The question addressed here is which of 16 films with (100) faces that contain arsenic reaches a work function of 4.58 eV, allowing a deviation of 0.06 eV. Candidates were calculated singly with r2SCAN in VASP.

The mean nearest-neighbour distance of each candidate is known from earlier calculations and is listed in the table below.

```
candidate      crystal structure    film  mean nearest-neighbour distance (Å)
B3Sb2As(100)                Imm2   5.4 Å                               2.1187
MoAs2(100)                  C2/m   7.9 Å                               2.5642
SrPd2As2(100)             I4/mmm   6.5 Å                               2.6244
YCuAs2(100)               P4/nmm   5.8 Å                               2.6059
NiAs2(100)                  Pnnm   7.1 Å                               2.2856
Cu2As(100)                P4/nmm   9.4 Å                               2.4192
NbAs2(100)                  C2/m   8.1 Å                               2.6226
TaAsP(100)                  C2/m   4.0 Å                               2.5081
TaAs2(100)                  C2/m  16.2 Å                               2.6027
SrCu2As2(100)             I4/mmm   8.3 Å                               2.5268
TaAs(100)                 I4_1md   6.9 Å                               2.5560
TaSiAs(100)               P4/nmm   8.7 Å                               2.5719
CaPd2As2(100)             I4/mmm   8.6 Å                               2.5790
ZrCuSiAs(100)             P4/nmm   3.6 Å                               2.4708
PdPtAs4(100)                 P-1   4.2 Å                               2.5140
In3AsP2(100)              I4/mmm   3.9 Å                               2.5567
```

In earlier results for films with (100) faces that contain arsenic, crystals with a larger mean nearest-neighbour distance have mostly shown a smaller work function. This observation is used to choose among the candidates.

The search begins with PdPtAs4(100), which gives 4.80 eV. To lower the result, a candidate with a larger mean nearest-neighbour distance is needed. TaSiAs(100), at 2.5719 Å, gives 4.62 eV. This crystal meets the target within the tolerance and is the one sought.